We look for a crystal among 10 crystals of three elements whose band gap is 4.1 eV, to within 0.1 eV. Each candidate is calculated in turn with B1WC, using VASP. These calculations start from structures that had previously been relaxed with HSE06.

The following table lists the candidates together with their known mean atomic mass.

| candidate | structure | mean atomic mass (u) |
|---|---|---|
| HgCN2 | R-3m | 60.15 |
| MgSn2S3 | Immm | 59.65 |
| TiSiO4 | P2_1 | 23.32 |
| ZnGa2O4 | spinel | 38.40 |
| VInO4 | I4_1/a | 38.29 |
| MgPb2S3 | Immm | 89.15 |
| GaCuS2 | I-42d | 49.35 |
| MgSiP2 | I-42d | 28.58 |
| LiGaS2 | I-42d | 35.20 |
| Cd2SnO4 | Pbam | 58.22 |

For crystals of three elements, previous results indicate that the band gap is mostly smaller where the mean atomic mass is higher. This trend is used to choose candidates.

A first calculation, for GaCuS2, yields 2.0 eV. This is too low, so a crystal with a lower mean atomic mass is next: TiSiO4, whose mean atomic mass is 23.32 u. It gives 5.3 eV. A straight line through the last two results places the target at a mean atomic mass of about 32.79 u. The closest remaining candidate is LiGaS2 (35.20 u), which gives 4.1 eV. Since this is within the tolerance of the target, no further crystals need to be examined.